Search over biaxial strain in the (001) plane for GaP (zinc blende). Goal: volume per atom = 19.876 Å³ within 0.050 Å³. Runs: r2SCAN, VASP. Runs are available only at -1.5, 0, +1.5 and +3 %.

The first calculation, at 0 %, gives 20.261 Å³.

Because stretching a crystal usually gives it more volume, a value that is too high calls for a step toward −1.5 %. Run at −1.5 %: 19.905 Å³. That meets the tolerance. No further runs needed.